NaAuC2N2 (R-3): choosing the pressure to reach a target volume per atom

We want to find the pressure at which NaAuC2N2 (R-3) has a volume per atom of 16.08 Å³, give or take 0.30 Å³. The runs use r2SCAN+rVV10 in VASP. For this question the available settings are 0, 2.5, 5, 7.5 and 10 GPa. Intermediate values cannot be run.

At 0 GPa, the first calculation gives 16.64 Å³. The result so far is too high, and pressure lowers the volume per atom. On that basis the search continues with 5 GPa, which returns 14.51 Å³. Since the results at 0 GPa and 5 GPa bracket the target, the next run is at 2.5 GPa, between the two. This gives 15.32 Å³. No setting reaches the target of 16.08 Å³ within the tolerance. The neighbouring settings 0 GPa and 2.5 GPa give results on either side of it, but neither is close enough. The closest is 0 GPa, with 16.64 Å³. A straight line between the two results reaches the target at about 1.1 GPa.

The table below lists all of the runs described above, in the order in which they were made.

| pressure (GPa) | volume per atom (Å³) |
|---|---|
| 0 | 16.64 |
| 5 | 14.51 |
| 2.5 | 15.32 |